### A target mean nearest-neighbour distance among crystals of space group I-4m2

Here the question is which of 13 crystals of space group I-4m2 has a mean nearest-neighbour distance of 2.4908 Å, within 0.0200 Å. To answer it, I calculate the mean nearest-neighbour distance with PBE in the unnamed code, one crystal at a time.

For every candidate I already know the mean atomic mass, as the following table shows.

<table>
<tr><th>candidate</th><th>mean atomic mass (u)</th></tr>
<tr><td>MnPtSb</td><td>123.9</td></tr>
<tr><td>Al3As2P</td><td>43.6</td></tr>
<tr><td>GeSb2Te2S2</td><td>90.8</td></tr>
<tr><td>In5BiSb4</td><td>127.0</td></tr>
<tr><td>ZrZnAgC2</td><td>57.7</td></tr>
<tr><td>ErAgSO</td><td>80.8</td></tr>
<tr><td>Ga3BiAs2</td><td>94.7</td></tr>
<tr><td>La2Ga5In5Pt</td><td>107.4</td></tr>
<tr><td>PtSi</td><td>111.6</td></tr>
<tr><td>Si4Ge5Pb</td><td>68.3</td></tr>
<tr><td>GaIn4Bi5</td><td>157.4</td></tr>
<tr><td>GePb2</td><td>162.3</td></tr>
<tr><td>RbHg2AsSe</td><td>128.1</td></tr>
</table>

Earlier results on crystals of space group I-4m2 link a higher mean atomic mass to a larger mean nearest-neighbour distance in most cases, and I rely on that when picking candidates.

For Al3As2P, the first crystal I calculate, the result is 2.4384 Å. Since the value is too low, I choose a crystal with a higher mean atomic mass, namely Si4Ge5Pb at 68.3 u. Its result is 2.4693 Å. A linear estimate based on the last two results points to a mean atomic mass of about 85.5 u. With 80.8 u, ErAgSO is the closest candidate left. It gives 2.4776 Å. So this is the crystal the search was after, and I stop here.